**Crystals of space group R3m that contain selenium: selection by formation energy**

To identify which of 12 crystals of space group R3m that contain selenium had a formation energy of -0.3732 eV/atom within 0.0200 eV/atom, the candidates were calculated individually with PET-OMAD-S in UPET 0.3.1. The mean atomic mass of each candidate was already known and is listed in the following table.

```
candidate	mean atomic mass (u)
Cd7SeS6	75.59
Hg5Te2Se2S	144.82
Tl3AsSe3	132.14
Zn5Te2Se2S	77.21
ZnGeSeC	57.25
Mg3Cd4Se5S2	70.11
Zn3Cd3SnSe7	86.06
Zn3CdTeSe3	84.13
HgCdSe2	117.74
Cd8TeSe4S3	89.93
GePbTeSe	121.60
Cd5Te2Se2S	100.73
```

In earlier results for crystals of space group R3m that contain selenium, crystals whose mean atomic mass was higher mostly also had a higher formation energy. Candidates were chosen with this in mind.

1. The first candidate was Zn3Cd3SnSe7, whose formation energy came out as -0.5218 eV/atom.
2. To raise the result, a candidate with a higher mean atomic mass was selected, namely Cd5Te2Se2S (100.73 u). It gave -0.4768 eV/atom.
3. A straight line through the last two results put the target at a mean atomic mass of about 134.50 u. Of the candidates left, Tl3AsSe3 came nearest, at 132.14 u, and it gave -0.2587 eV/atom.
4. A linear estimate based on the last two results gave a mean atomic mass of about 115.65 u. The candidate HgCdSe2, with 117.74 u, was closest and resulted in -0.3800 eV/atom.

This crystal matched the target of -0.3732 eV/atom, and the search ended after four runs.